Calculations with SevenNet-l3i5, performed in SevenNet for one candidate at a time, are used to find which of 12 crystals that contain oxygen has a density of 5.586 g/cm³ to within 0.200 g/cm³. As a basis for the selection, the table lists the previously known mean atomic mass of each candidate.

| candidate | structure | mean atomic mass (u) |
|---|---|---|
| NbPO4 | Cmmm | 31.31 |
| Li2Mn3CuO8 | R-3m | 26.45 |
| Hf2SnPbO6 | Amm2 | 77.89 |
| Al2SiO5 | C2/c | 20.26 |
| CdCO3 | R-3c | 34.48 |
| Sr2ZrSnO6 | P4/mbm | 48.12 |
| Ga2InBiO6 | R3 | 55.92 |
| CsO2 | I4/mmm | 54.97 |
| Cu6AsPO8 | P23 | 38.45 |
| SiGePb2O8 | C2/m | 53.59 |
| MgZnO2 | Cmmm | 30.42 |
| Zn3CdSO3 | Pm | 48.58 |

In earlier results for crystals that contain oxygen, the crystals with a higher mean atomic mass mostly also have a higher density. The search makes use of this.

Starting with MgZnO2, one obtains a density of 3.922 g/cm³.

This is too low, so a crystal with a higher mean atomic mass is taken next. The choice is Sr2ZrSnO6, with a mean atomic mass of 48.12 u, and it gives 5.673 g/cm³.

This result matches the target within the tolerance, so the crystal is the one being looked for. The search required two runs.